Finding a target minimum optical phonon frequency among crystals of four elements

My aim was to find a crystal among 11 crystals of four elements with a minimum optical phonon frequency of 53.2 cm⁻¹, allowing a deviation of 4.0 cm⁻¹. Each candidate was calculated separately with revPBE+D3(BJ) in CP2K.

I started from earlier calculations of the bulk modulus, which I collected for all candidates in this table:

| candidate | structure | bulk modulus (GPa) |
|---|---|---|
| Cd3Hg2SeS4 | R3m | 56.7 |
| SrHgPBr | Pmm2 | 24.9 |
| Mg2GeSnO6 | R3 | 151.2 |
| Si3Ge2PbC2 | P3m1 | 82.5 |
| Zn2Cd3SeS4 | R3m | 62.4 |
| Cd2HgTe2Se | I-4m2 | 45.4 |
| Zn2Hg2SeS3 | P3m1 | 61.2 |
| Si3Ge2SnC2 | P3m1 | 93.4 |
| SiGeSn2O8 | P2/m | 170.6 |
| Cd2HgSe2S | I-4m2 | 53.7 |
| CdHgTeSe | P3m1 | 45.3 |

For crystals of four elements, earlier results suggest that the minimum optical phonon frequency is mostly higher when the bulk modulus is higher. I used this rule to pick candidates. I started with Cd2HgSe2S, which gave 16.9 cm⁻¹. The value was too low. I therefore picked Si3Ge2PbC2, with a higher bulk modulus of 82.5 GPa, and got 51.0 cm⁻¹. So the answer is Si3Ge2PbC2, with 51.0 cm⁻¹. This took two runs.